We search for the shear strain between [0001] and [1-100] that brings the mean nearest-neighbour distance of LiScF4 (R-3m) to 2.1153 Å. The tolerance is 0.0004 Å. All runs use PBE in VASP. We can run at 0, +1.5, +3 and +4.5 %. No other settings are possible.

The search begins with a run at 0 %, which gives 2.1236 Å. The first run sat at the edge of the available settings. Its value came out too high. All remaining candidates lie on one side, and +3 % is next. It yields 2.1180 Å. Drawing a straight line through the last two results gives about +4.4 %. The nearest setting we can use is +4.5 %. There the value is 2.1152 Å. This is close enough to the target of 2.1153 Å. The search is complete.